The aim of this series of runs is to find the share of Ti replaced by Zr at which the bulk modulus of MgTi2O5 (Cmcm) reaches 152.60 GPa, within 0.70 GPa. Each run is a PBEsol calculation in the unnamed code. Runs can be carried out at 25, 50, 75 and 100 % and at no other settings.

The search begins at 25 %, where the result is 164.07 GPa.

The search began at one end of the settings, where the result turned out too high. Only one direction was left open after that, and the following run, at 50 %, gave 157.44 GPa.

A straight line through the last two runs reaches the target at about 68 %. The nearest available setting is 75 %, and the run there gives 152.78 GPa.

The result falls within the tolerance around the target 152.60 GPa, which ended the search after three runs.